# Matching a set value of effective electron mass in a screen of crystals that contain indium

Among 10 crystals that contain indium, one with an effective electron mass of 0.353 mₑ, within 0.020 mₑ, was sought. The effective electron mass was calculated for one candidate at a time with VASP at the PBEsol level. Values of band gap from earlier calculations are collected below for all candidates.

```
candidate,structure,band gap (eV)
Li2GaInO4,C2/m,2.85
ScGaInN3,Pm,1.03
Al5In2Sb7,I-4m2,0.83
Al2GaIn4As7,C2,0.32
Al2GaIn3As6,P-4m2,0.35
LaScIn2O6,P-6m2,1.07
LiHf2InO6,R3,3.99
YGaInN3,C2/m,0.63
KLi2InF6,Fm-3m,4.45
InAlSb2,F-43m,0.47
```

Among crystals that contain indium, a larger band gap has mostly been found together with a larger effective electron mass in earlier results. The choice of the next candidate is guided by this.

1. A first calculation for ScGaInN3 gave 0.206 mₑ.
2. A result below the target was obtained, so Li2GaInO4 was selected, having a larger band gap of 2.85 eV. The calculation gave 0.355 mₑ.

This crystal is therefore the one that was sought, and the search is ended.